Our task is to find a crystal. It should have a band gap of 4.9 eV, within 0.2 eV. The candidates are 12 crystals that contain barium, and we calculate them one by one with LAK in VASP. All structures had been relaxed in advance. That relaxation used PBEsol, a different method.

Each candidate has a known mean atomic mass. The following table lists them.

| candidate | structure | mean atomic mass (u) |
|---|---|---|
| KBaNaSnO4 | P-1 | 48 |
| BaZrO3 | cubic perovskite | 55 |
| Ba2Ca2HgPd3O8 | P4/mmm | 63 |
| Ba2Zn3As2O2 | I4/mmm | 73 |
| BaCl2 | P-62m | 69 |
| BaSnP2O8 | C2/m | 37 |
| BaSrBi | I4/mmm | 145 |
| BaSrHfSnO6 | F-43m | 62 |
| BaNiAgP2 | I-4m2 | 73 |
| Ba2HfTiO6 | Pmm2 | 60 |
| BaNi2GeAs | Cm | 80 |
| BaSc2ZrO6 | R32 | 41 |

For crystals that contain barium, a higher mean atomic mass mostly goes with a smaller band gap. Earlier results show this. It helps us pick the next candidate.

The first candidate is BaSc2ZrO6. Its band gap comes out as 3.7 eV.

The value lies below the target. The next candidate should have a lower mean atomic mass. BaSnP2O8 has 37 u, and it gives 4.9 eV.

This crystal fits. The search is over.